The task: find, among 10 crystals that contain magnesium, a crystal whose formation energy equals -3.1760 eV/atom to within 0.1000 eV/atom. WC calculations in ABINIT 10.8.3 handle one candidate at a time. We start from the volume per atom of the candidates, which earlier calculations provide and the following table shows.

```
candidate         structure  volume per atom (Å³)
CsMgF3     cubic perovskite                14.694
LiMgPtSn              F-43m                16.629
Ca2MgO3               P-3m1                12.118
Ba2MgO3               P-3m1                16.787
MgAl                   R-3m                19.259
RbMgF3     cubic perovskite                13.477
MgAl                WC type                19.162
MgAgF3     cubic perovskite                12.025
MgZn2O3               P-3m1                 9.581
KMgF3      cubic perovskite                12.784
```

We let earlier results guide the choice: for crystals that contain magnesium, the formation energy is mostly higher where the volume per atom is larger.

KMgF3 comes first. Its formation energy is -3.2879 eV/atom. That is too low, so we take a crystal with a larger volume per atom: RbMgF3, with 13.477 Å³. It gives -3.2583 eV/atom. The answer is RbMgF3: its value of -3.2583 eV/atom meets the target of -3.1760 eV/atom after two runs.